Which pressure gives Zn4CdTe5 (I-4m2) a density of 6.23 g/cm³, within 0.03 g/cm³? Runs with PBE+D4 in CP2K settle it. The available settings are 0, 2, 4 and 6 GPa, and no others can be run.

The first run, at 4 GPa, gives 6.05 g/cm³.

The current value is too low. It is known that pressure raises the density. This points to 6 GPa, and the run there gives 6.22 g/cm³.

This meets the target of 6.23 g/cm³ within the tolerance, and the search ends after two runs.